We searched for the strain along [100] under uniaxial stress that gave PdPt3Si4 (Pm) a uniaxial stress of 1.59 GPa, within 0.40 GPa. The calculations used PBE in VASP. The answer had to come from runs at -2, -1, +1 and +2 %. Those were the only settings allowed.

At −1 %, the first run gave −1.97 GPa. We had a value that was too low. The physics was clear: more stretching needs more tensile stress. So +2 % came next. Its result was 3.55 GPa. A linear estimate put the target at about +0.9 %. The next run used +1 %, the nearest setting. Result: 1.83 GPa. The result was close enough to the target of 1.59 GPa. The search ended after three runs.